Aim: a crystal among 10 crystals that contain mercury with a density of states near the Fermi level of 0.299 states/eV per atom, within 0.010 states/eV per atom. Method: PBE+D3(BJ) in CP2K 2026.2, one candidate at a time. For each candidate the mean nearest-neighbour distance is available from earlier calculations and is listed here.

<table>
<tr><th>candidate</th><th>structure</th><th>mean nearest-neighbour distance (Å)</th></tr>
<tr><td>HgBiO2</td><td>P2_1/m</td><td>2.225</td></tr>
<tr><td>ZnGaHgSb2</td><td>P2/m</td><td>2.835</td></tr>
<tr><td>Ag2HgBi</td><td>F-43m</td><td>3.062</td></tr>
<tr><td>Hg2NF</td><td>R3m</td><td>2.264</td></tr>
<tr><td>Hg2PF</td><td>R3m</td><td>2.492</td></tr>
<tr><td>Hg2AsBr</td><td>P3m1</td><td>2.765</td></tr>
<tr><td>NaHgAs</td><td>P4/nmm</td><td>2.870</td></tr>
<tr><td>Hg2AsBr</td><td>R-3m</td><td>2.866</td></tr>
<tr><td>Ag2HgSn</td><td>F-43m</td><td>3.000</td></tr>
<tr><td>InHg2</td><td>I4/mmm</td><td>3.199</td></tr>
</table>

Guide for the search: among crystals that contain mercury, earlier results show that a larger mean nearest-neighbour distance mostly comes with a higher density of states near the Fermi level.

I begin with Hg2PF and obtain a density of states near the Fermi level of 0.214 states/eV per atom. Since the result falls short of the target, I choose Hg2AsBr (P3m1), with a larger mean nearest-neighbour distance of 2.765 Å. It yields 0.297 states/eV per atom. With this crystal the target is met, and I end the search after two runs.